At what biaxial strain in the (110) plane does the density of LaTe (rock salt) reach 6.502 g/cm³, to within 0.010 g/cm³? Calculations with PET-OMat-S in UPET 0.3.1 answer the question. Any answer has to come from a short list, since runs are available at -1.5, -0.75, 0, +0.75 and +1.5 % and nowhere in between.

A first calculation at -1.5 % comes out at 6.595 g/cm³. So far the value is too high. Since stretching a crystal usually lowers its density, the next setting to try is -0.75 %, which gives 6.544 g/cm³. The linear estimate from the two latest runs is about -0.13 %. Running at 0 %, the nearest possible setting, gives 6.496 g/cm³. That lies within the tolerance, and no further runs are needed.